## Control of the density of LaTiO3 (P-3m1) by pressure

PBE calculations with VASP locate the pressure giving LaTiO3 (P-3m1) a density of 5.88 g/cm³ (tolerance 0.02 g/cm³). The accessible settings are restricted to 0, 2.5, 5 and 10 GPa.

Starting at 2.5 GPa gives 5.94 g/cm³. With the value too high, the next step follows from physics: pressure raises the density. Hence 0 GPa, giving 5.83 g/cm³. Settings 0 GPa and 2.5 GPa are neighbours whose results enclose the target of 5.88 g/cm³. Neither is within tolerance, so no setting qualifies. The closest result, 5.83 g/cm³, comes from 0 GPa. A linear estimate places the target at about 1.1 GPa.